Which of the crystals that contain hafnium has the wanted maximum zone-centre phonon frequency without LO shift?

The task is to find which of 10 crystals that contain hafnium has a maximum zone-centre phonon frequency without LO shift of 705.31 cm⁻¹, within 20.00 cm⁻¹. For this, the maximum zone-centre phonon frequency without LO shift of one candidate after another is calculated with MACE-MPA-0, using MACE 0.3.16.

Each candidate has a known mean atomic mass, and these values are listed in the following table.

| candidate | structure | mean atomic mass (u) |
|---|---|---|
| ZrHfCo4Si4 | C2/m | 62 |
| HfW5N6 | P-31m | 98 |
| KCaHfNbO6 | F-43m | 45 |
| CaHf2PbO6 | P4mm | 70 |
| MgHfO3 | Cmce | 50 |
| ZrHf2Pb3O9 | Cmm2 | 81 |
| Hf2Au | I4/mmm | 185 |
| BaHfAl2O6 | Imm2 | 47 |
| HfTi2NbN4 | P4/mmm | 53 |
| HfSi2GeO8 | I-4m2 | 36 |

From earlier results it is known that, for crystals that contain hafnium, the maximum zone-centre phonon frequency without LO shift is mostly lower when the mean atomic mass is higher. This rule, which is limited to crystals that contain hafnium, is followed here. The search is started with CaHf2PbO6. Its maximum zone-centre phonon frequency without LO shift comes out as 766.98 cm⁻¹. The result lies above the target. For this reason ZrHf2Pb3O9 is taken next, as its mean atomic mass is higher (81 u). A value of 718.33 cm⁻¹ is obtained. This crystal is therefore the one that was looked for, and the search is complete.